# Searching among crystals that contain strontium for a given longitudinal speed of sound

The question is which of 12 crystals that contain strontium has a longitudinal speed of sound of 7.110 km/s to within 0.200 km/s. The longitudinal speed of sound is obtained candidate by candidate from PBEsol calculations in SIESTA 5.4.2. Each candidate has already had its mean nearest-neighbour distance calculated, and these earlier results are summarised below.

| candidate | mean nearest-neighbour distance (Å) |
|---|---|
| SrLi2GeS4 (I-42m) | 2.40 |
| SrWO3 (cubic perovskite) | 2.15 |
| SrZrO3 (P4/mbm) | 2.19 |
| BaSrPCl (P4/mmm) | 3.12 |
| SrPb2 (CdI2 type) | 3.18 |
| SrPbO3 (cubic perovskite) | 2.31 |
| BaSrBiCl (P4/mmm) | 3.31 |
| SrTiO3 (P4/mbm) | 2.11 |
| SrSi2 (P4_132) | 2.67 |
| CsSrH3 (cubic perovskite) | 2.60 |
| BaSrPb4 (P2/m) | 3.18 |
| BaSrSbCl (P4/mmm) | 3.27 |

Earlier results for crystals that contain strontium show that those with a larger mean nearest-neighbour distance mostly have a lower longitudinal speed of sound, and we use this to guide the choice of the next candidate.

1. SrTiO3 is calculated first, and its longitudinal speed of sound is 8.229 km/s.
2. Since the result is above the target, we turn to a crystal with a larger mean nearest-neighbour distance, namely SrLi2GeS4 (2.40 Å). It gives 5.084 km/s.
3. On a straight line through the last two points, the target corresponds to a mean nearest-neighbour distance of about 2.21 Å. We therefore take SrZrO3, whose mean nearest-neighbour distance of 2.19 Å is the closest left, and obtain 7.192 km/s.

The search is thus finished after three runs, since this crystal is the one we set out to find.